At which pressure does the mean nearest-neighbour distance of YAlO3 (P3m1) reach 1.969 Å, within 0.001 Å? PBEsol calculations in GPAW 26.7.0 answer this. Calculations are available only at 0, 2, 4 and 6 GPa.

The search begins at 4 GPa with a result of 1.972 Å. The value is above the target. With one point the direction is unknown, so the next run is at 0 GPa, giving 1.966 Å. Drawing a straight line through the last two runs puts the target near 2.0 GPa. The closest available setting is 2 GPa, which gives 1.969 Å. The result lies within the tolerance, and the search stops here.